Searching crystals of space group R3 that contain oxygen for a given minimum direct gap

Which of 16 crystals of space group R3 that contain oxygen has a minimum direct gap of 2.771 eV, to within 0.100 eV? We calculate the minimum direct gap for one candidate at a time, using PBEsol in VASP 6.6.1.

Earlier calculations give the formation energy of each candidate, as listed in the table below.

| candidate | formation energy (eV/atom) |
|---|---|
| LiZr2BiO6 | −2.701 |
| HfTiCd2O6 | −2.464 |
| InCo3O6 | −1.197 |
| LiAlSn2O6 | −2.115 |
| YScIn2O6 | −2.630 |
| HfAl2SnO6 | −2.743 |
| MgIn2GeO6 | −1.941 |
| CsZnAs3O6 | −1.361 |
| Lu2YScO6 | −3.552 |
| Li2TiTeO6 | −2.105 |
| NaTaNbAgO6 | −2.314 |
| ZrMn2SnO6 | −2.092 |
| Li7NbO6 | −2.225 |
| Mg2TiSnO6 | −2.613 |
| LiTa2HO6 | −2.296 |
| LaAlO3 | −3.089 |

For crystals of space group R3 that contain oxygen, earlier results indicate that formation energy and minimum direct gap mostly run against each other. A higher formation energy tends to mean a smaller value of minimum direct gap, and we let this steer the search. For LiTa2HO6, our first candidate, the result is 3.670 eV. Since the result is too high, we choose MgIn2GeO6, whose formation energy of −1.941 eV/atom is higher. The calculation gives 2.049 eV. Joining the last two results by a straight line, we expect the target near a formation energy of −2.099 eV/atom. The closest remaining candidate is Li2TiTeO6, at −2.105 eV/atom, which yields 2.788 eV. This crystal is therefore the one we were looking for.